At which biaxial strain in the (001) plane does the band gap of Ge2N2O (Cmc2_1) come to 3.538 eV, within 0.020 eV? We answer this with mBJ calculations in VASP 6.6.1. All calculations use structures relaxed with PBE. The available settings are limited to 0, +1, +2 and +3 %.

The first run, at 0 %, gives 3.973 eV. Since the first run, at an extreme setting, came out too high, settings on only one side are left. Next: +2 %, giving 3.718 eV. By a straight line through the last two points, the target lies near +3.4 %. At +3 %, the closest available, the result is 3.533 eV. That lies within tolerance of the target of 3.538 eV. The search ends after three runs.